Our question is which of 16 crystals of space group P4/mmm that contain sulfur has a maximum zone-centre phonon frequency without LO shift equal to 254.3 cm⁻¹, within a tolerance of 20.0 cm⁻¹. We answer it by calculating one candidate at a time, with MACE-MPA-0 in MACE.

The following table gives the bulk modulus for every candidate. These values were obtained in earlier calculations.

```
candidate  bulk modulus (GPa)
EuZrSO2                 83.24
PrTiSO2                143.06
GeSnS2                  66.66
LaTiSO2                150.19
CeTiSO2                155.03
CaZrSO2                 77.18
NdTiSO2                144.42
Mg2Cd2SO3              108.44
InPbS2                  54.27
CaTiSO2                124.80
La2Ti2SO5              142.39
YPbPS                   67.89
Mg4As2S                 51.56
La2TiCoS6               82.43
Al2TeS                  48.86
Zr3HfS8                103.12
```

It helps to know a trend seen in earlier results for crystals of space group P4/mmm that contain sulfur: a higher bulk modulus usually comes with a higher maximum zone-centre phonon frequency without LO shift. We rely on this trend when picking candidates.

The first candidate is Zr3HfS8, with a calculated maximum zone-centre phonon frequency without LO shift of 291.2 cm⁻¹.

This is too high, so we next choose a crystal with a lower bulk modulus: La2TiCoS6, whose bulk modulus is 82.43 GPa. It gives 388.1 cm⁻¹.

The value for La2TiCoS6 lies further from the target than before, so the bulk modulus cannot be the only consideration. We nevertheless continue with the search. Since the value is too high, the next candidate should have a lower bulk modulus. We take Al2TeS (48.86 GPa) and find 246.5 cm⁻¹.

This crystal therefore meets the target of 254.3 cm⁻¹, and the search is complete. It took three runs.